My goal was to find, among 12 films with (11-20) faces, one whose electron affinity comes to 3.568 eV within 0.100 eV. I ran HSE06@PBE calculations in GPAW for one candidate at a time. The structures themselves come from an earlier relaxation with PBEsol.

For each candidate, the band gap is known from calculations done before:

\begin{tabular}{lrrr}
\hline
candidate & crystal structure & film & band gap (eV) \\
\hline
B2PN(11-20) & R3m & 8.7 Å & 1.1 \\
Al2O3(11-20) & R-3c & 4.8 Å & 4.7 \\
Zn2SeS(11-20) & P3m1 & 7.8 Å & 3.5 \\
Ag2IBr(11-20) & R3m & 4.5 Å & 3.2 \\
LuYO3(11-20) & P3m1 & 7.2 Å & 4.3 \\
AlGaInN3(11-20) & P3m1 & 6.5 Å & 2.2 \\
MgSe(11-20) & wurtzite & 10.5 Å & 3.7 \\
SnPbSe2(11-20) & R-3m & 8.5 Å & 1.2 \\
BaSrPI(11-20) & R3m & 6.9 Å & 1.4 \\
ZnCd2Te2S(11-20) & P3m1 & 6.5 Å & 2.4 \\
KYF4(11-20) & R-3m & 7.9 Å & 8.5 \\
MgSiN2(11-20) & P3m1 & 7.7 Å & 3.0 \\
\hline
\end{tabular}

The choice was guided by earlier results on films with (11-20) faces: those with a larger band gap mostly have a smaller electron affinity.

The first crystal I calculated was B2PN(11-20), which gave 4.110 eV. Too high. Next I took AlGaInN3(11-20), whose band gap is larger (2.2 eV), and got 4.070 eV. That was too high. I tried Ag2IBr(11-20) next, with a band gap of 3.2 eV, which is larger, and found 3.082 eV. Joining the last two results with a straight line, I expected the target at a band gap of roughly 2.7 eV. So I took MgSiN2(11-20) (3.0 eV) and got 2.642 eV. MgSiN2(11-20) moved the result away from the target despite its band gap, which shows that band gap isn't the whole story. The search went on from there. As the last result was too low, the search moved to a smaller band gap and took ZnCd2Te2S(11-20) (2.4 eV), giving 3.506 eV. So this is the crystal I was looking for, and I stopped after five runs.